There are 13 crystals of space group R3m to choose from. We want one with an effective electron mass of 0.169 mₑ, give or take 0.030 mₑ. Each candidate is calculated in turn with r2SCAN in VASP 6.6.1. Past calculations have worked out the band gap for each of these crystals. The table below collects them.

| candidate | band gap (eV) |
|---|---|
| AlIn4N5 | 0.312 |
| Zn3BeS4 | 3.183 |
| GaInO3 | 0.974 |
| AlGaIn3N5 | 0.593 |
| AlGaIn3P5 | 1.202 |
| NbInCS | 0.766 |
| AlGaIn3As5 | 0.323 |
| ScInO3 | 2.813 |
| K4ZnAsP | 1.222 |
| Zn3CdSeS3 | 2.008 |
| Y2ScInN4 | 1.234 |
| Zr4NiPt3Ge4 | 0.981 |
| Mg3AlGaO6 | 3.773 |

For crystals of space group R3m, earlier results point one way. When the band gap is larger, the effective electron mass is mostly larger too. That helps decide which candidate to try. The first candidate is K4ZnAsP. Its effective electron mass comes out at 0.279 mₑ. To bring the value down, we need a smaller band gap. GaInO3 has 0.974 eV and gives 0.164 mₑ. That is close enough to 0.169 mₑ. The search among the crystals ends here.